# Searching crystals of space group P-3m1 for a crystal with the minimum direct gap I need

Here 13 crystals of space group P-3m1 are screened for a minimum direct gap of 3.0 eV, with a tolerance of 0.1 eV, by calculating one candidate after the other with LDA (VWN) in FLEUR. The geometries used here come from an earlier relaxation with PBEsol. Each candidate comes with a known mean atomic mass, listed here.

| candidate | mean atomic mass (u) |
|---|---|
| Ca3Sb2 | 73 |
| MgAl2C2 | 20 |
| CaCd2As2 | 83 |
| SiGe2 | 58 |
| La2O3 | 65 |
| CaMg2Bi2 | 101 |
| AlGaCu2O4 | 36 |
| CaZn2P2 | 47 |
| ScAlCu2O4 | 33 |
| YGa2InO6 | 44 |
| AlInCu2O4 | 42 |
| Na2CuCl3 | 36 |
| BaMg2Sb2 | 86 |

Among crystals of space group P-3m1, earlier results indicate that a higher mean atomic mass usually goes with a smaller minimum direct gap. That trend is used to guide the search. The first candidate is YGa2InO6, and its minimum direct gap comes out at 2.2 eV. The result is too low, so a crystal whose mean atomic mass is lower comes next. That is MgAl2C2 (20 u), which gives 3.0 eV. Since this meets the target value 3.0 eV, the search is finished.